Which of 10 crystals that contain scandium has a band gap of 0.68 eV, within 0.10 eV? To answer this, candidates are calculated one after another with r2SCAN+rVV10 in the unnamed code.

Earlier calculations give the following values of mean nearest-neighbour distance for the candidates.

| candidate | structure | mean nearest-neighbour distance (Å) |
|---|---|---|
| LaScGa2O6 | I-42m | 2.02 |
| Sc2Ga5InN8 | P-42m | 1.99 |
| Sc2InN3 | P4/mmm | 2.24 |
| ScAuSn | half-Heusler | 2.79 |
| ScGaO3 | R-3 | 1.96 |
| ScGe2SbS5 | P3m1 | 2.62 |
| Ba2ScTaO6 | Fm-3m | 2.19 |
| Sc2AlC2 | I4/mmm | 2.07 |
| ScAl2GaP4 | P4/mmm | 2.52 |
| ScInSiS | P3m1 | 2.56 |

Earlier results for crystals that contain scandium show that those with a larger mean nearest-neighbour distance mostly have a smaller band gap. This was used to guide the choice of the next candidate. Starting with LaScGa2O6, the calculated band gap is 3.59 eV. Too high, so a crystal with a larger mean nearest-neighbour distance is tried: ScInSiS, at 2.56 Å, which gives 0.00 eV. A straight line through the last two results puts the target at a mean nearest-neighbour distance of about 2.46 Å. Of the remaining candidates, ScAl2GaP4 comes nearest (2.52 Å), and it gives 0.00 eV. Too low, so a crystal with a smaller mean nearest-neighbour distance is tried: Sc2InN3, at 2.24 Å, which gives 0.64 eV. This crystal is therefore the one the search was looking for.